# Selection of a crystal with a prescribed volume per atom from crystals that contain oxygen

This record addresses the following question: which of 10 crystals that contain oxygen has a volume per atom of 10.1 Å³, within 0.2 Å³? The volume per atom is calculated for one candidate at a time with PBEsol+D3(BJ) in SIESTA 5.4.2.

The following table gives the known mean atomic mass for all candidates.

| candidate | structure | mean atomic mass (u) |
|---|---|---|
| Al2O3 | R-3 | 20 |
| Li2O | antifluorite | 10 |
| SiGe2PbN4O2 | P1 | 47 |
| Si2N2O | Cmc2_1 | 20 |
| MgZnO2 | R3m | 30 |
| SbO2 | C2/c | 51 |
| MgZnO2 | P4/mmm | 30 |
| NaTlO2 | R-3m | 65 |
| Zn2Al2O5 | P6_3/mmc | 29 |
| In2Si2O7 | C2/m | 36 |

Earlier results for crystals that contain oxygen show that those with a higher mean atomic mass mostly have a larger volume per atom. This guides the choice of the next candidate.

The first candidate is Li2O, with a volume per atom of 7.8 Å³.

Too low, so the search moves to a higher mean atomic mass. Zn2Al2O5, with 29 u, gives 10.1 Å³.

This value lies within the tolerance, which identifies the crystal sought. The search stops after two runs.